The share of In replaced by Ga that gives InP (zinc blende) a chosen shear modulus

The target is a shear modulus of 32 GPa for InP (zinc blende), within 1 GPa. The setting to vary is share of In replaced by Ga. Each run uses PBEsol in VASP. The settings at which a calculation may be performed are restricted to 0, 25, 50, 75 and 100 %.

A first calculation at 100 % gives 53 GPa. An end setting was tried first, and the value was too high. The remaining settings all lie on one side of it. Next comes 50 %, which gives 40 GPa. The last two runs give a straight line. That line hits the target at roughly 19 %. So the next run is at 25 %. It yields 36 GPa. Progress, but not enough. The next run goes further, to 0 %. The result is 32 GPa. The target is 32 GPa, and this is within the tolerance. We stop here.